Calculations with PBEsol (VASP 6.6.1) were used to establish which biaxial strain in the (100) plane brings the strain normal to the plane of Ti2NbCN2 (Amm2) to -0.314 %, with a tolerance of 0.030 %. Only the settings -1, -0.5, +0.5 and +1 % were accessible in the calculations.

A value of 0.166 % is obtained in the first run, at -0.5 %. So far the result is too high, and a crystal that is stretched in a plane usually gets thinner across it. The search therefore moves to +1 %, where the value is -0.334 %. With this value inside the tolerance, the search is complete. Between the runs, interpolation gives about +0.940 % as the setting for exactly -0.314 %.